This search looks for the share of Al replaced by B at which AlN (wurtzite) has a lattice parameter a of 2.555 Å, within 0.030 Å. Each run uses PBEsol in VASP. Runs are available only at 0, 25, 50, 75 and 100 %.

The search starts at 75 %. The result is 2.696 Å. The result is too high. To learn the direction, a second run is made at 25 %. It gives 2.990 Å.

The last two runs, joined by a straight line, point to about 99 %. The next run is at 100 %, the nearest setting. It gives 2.542 Å. This value lies close enough to the target of 2.555 Å. The search is complete.